In this exercise we search among 13 crystals that contain gallium for one whose formation energy is -0.868 eV/atom within 0.050 eV/atom. Each candidate is calculated in turn with LAK in VASP 6.6.1. From earlier calculations we have the mean nearest-neighbour distance for each candidate. These values are shown below.

\begin{tabular}{lr}
\hline
candidate & mean nearest-neighbour distance (Å) \\
\hline
Al2GaN3 (P3m1) & 1.90 \\
Li8Al3GaRh4 (P-43m) & 2.58 \\
Ga3InAs4 (P-4m2) & 2.53 \\
AlGa2B3N6 (P31m) & 1.66 \\
Ba2TaGaO6 (Fm-3m) & 2.19 \\
Ga2CdSe4 (I-4) & 2.49 \\
Ga3SbAsP (P3m1) & 2.48 \\
GaAl3N4 (P-4m2) & 1.91 \\
GaAs (rock salt) & 2.70 \\
Ga3SbPN (P3m1) & 2.24 \\
Ga2InB2As5 (I-4m2) & 2.33 \\
ZnAlGaSe4 (I-4) & 2.43 \\
YGaIn4N6 (P3) & 2.11 \\
\hline
\end{tabular}

Earlier results give a useful hint here. For crystals that contain gallium, a larger mean nearest-neighbour distance mostly goes together with a higher formation energy, so we can use the mean nearest-neighbour distance of each candidate to guide the choice. Beginning with GaAl3N4, we find -1.362 eV/atom. This is too low, so we turn to a crystal with a larger mean nearest-neighbour distance: Ba2TaGaO6, whose mean nearest-neighbour distance is 2.19 Å. It gives -3.080 eV/atom. This time the rule of thumb fails: Ba2TaGaO6 lies further from the target than before, so the mean nearest-neighbour distance cannot be all that counts. The search continues. We are below the target and therefore move to a larger mean nearest-neighbour distance. For GaAs, at 2.70 Å, we find 0.091 eV/atom. If the last two results are joined by a straight line, the target falls at a mean nearest-neighbour distance of about 2.55 Å. The remaining candidate closest to this is Ga3InAs4, with 2.53 Å, and we find -0.461 eV/atom. A linear estimate from the last two points places the target at a mean nearest-neighbour distance of roughly 2.40 Å. We therefore take ZnAlGaSe4 (2.43 Å), the nearest of those left, and obtain -0.887 eV/atom. The result meets the condition, so this is the crystal sought, found after five runs.